## Matching a wanted minimum direct gap within crystals that contain magnesium: a computational search

Among 13 crystals that contain magnesium, we look for a minimum direct gap of 0.7 eV, allowing 0.1 eV. Candidates are calculated one after another with r2SCAN in GPAW 26.7.0. We start from the formation energy of the candidates, as found in earlier calculations.

```
candidate,structure,formation energy (eV/atom)
Mg3P2,Pn-3m,-0.6334
MgSc2PbO6,Imm2,-2.6843
MgTe2,Pa-3,-0.7157
Mg3SiSe,P3m1,-0.4281
BaMgTe2O7,Ama2,-2.0060
MgZnCd3Te5,Cm,-0.6573
MgGeO3,R-3c,-2.1152
MgTiO3,R-3,-3.2252
MgCdWGeO6,R3,-1.9751
MgHgSe2,R3m,-0.8643
MgZn3S4,Pm,-1.1618
MgMoN2,P6_3/mmc,-1.0586
LuMgCuAs2,P3m1,-0.9282
```

We are guided by a trend from earlier results for crystals that contain magnesium: a higher formation energy mostly comes with a smaller minimum direct gap. The first result, for MgTiO3, is 4.1 eV. The value is above the target. The next candidate should have a higher formation energy. Mg3SiSe has -0.4281 eV/atom, and it gives 0.7 eV. This crystal fits the search, and no further candidates need to be checked.